## Search among crystals that contain germanium for a wanted formation energy

The search covers 11 crystals that contain germanium. Sought: a formation energy of -0.2037 eV/atom within 0.0300 eV/atom, calculated with optB88-vdW in SIESTA, one candidate per run.

Candidates and their mean nearest-neighbour distance from prior calculations:

```
candidate	mean nearest-neighbour distance (Å)
Ge2SbAsTe5 (P3m1)	3.007
Ni3IrSi3Ge (Pm)	2.352
CaGeSnPb5O2 (Amm2)	2.586
TiNiSiGe (Pmn2_1)	2.422
PtGe (Pnma)	2.535
MgGeO3 (C2/c)	1.832
NiPt3Si2Ge2 (Pm)	2.428
HfGeN2 (P4/mmm)	2.295
PdPtGe2 (Pmc2_1)	2.535
Ge7SnSe8 (Cm)	2.646
GeTe (zinc blende)	2.946
```

Guide for the search: in crystals that contain germanium, earlier results pair a larger mean nearest-neighbour distance mostly with a higher formation energy.

First candidate: NiPt3Si2Ge2, with a formation energy of -0.4522 eV/atom. A larger mean nearest-neighbour distance should raise the result. Candidate PtGe (2.535 Å) gives -0.3846 eV/atom. From a linear estimate the target lies at a mean nearest-neighbour distance of about 2.821 Å. GeTe, with 2.946 Å, comes nearest of those left and gives 0.1485 eV/atom. Linear estimate from the last two results: mean nearest-neighbour distance about 2.674 Å. Closest remaining candidate Ge7SnSe8 (2.646 Å) gives -0.3285 eV/atom. Search ended without a match after four runs. From the results so far and the search rule, the wanted crystal should have a mean nearest-neighbour distance between 2.646 Å and 2.946 Å, but no untried candidate falls in that range. Closest result: Ge7SnSe8, at -0.3285 eV/atom.